## Search over pressure for a target lattice parameter c in LuNbO4 (P-4m2)

At which pressure does the lattice parameter c of LuNbO4 (P-4m2) come to 5.26 Å, within 0.01 Å? The question was answered with PBE calculations carried out in the unnamed plane-wave code. Runs are available at 0, 5, 10 and 20 GPa and at no other settings, which means the setting in question can only be one of these.

Starting at 0 GPa, the calculation gives 5.41 Å.

It is known that pressure usually shortens the lattice parameters. With the current value too high, this pointed the search toward 5 GPa, and the run there gave 5.33 Å.

From a straight line through the last two runs, the target should be reached at about 9.4 GPa. The next run is therefore made at 10 GPa, the nearest setting available, and gives 5.26 Å.

This satisfies the tolerance, and the search is complete.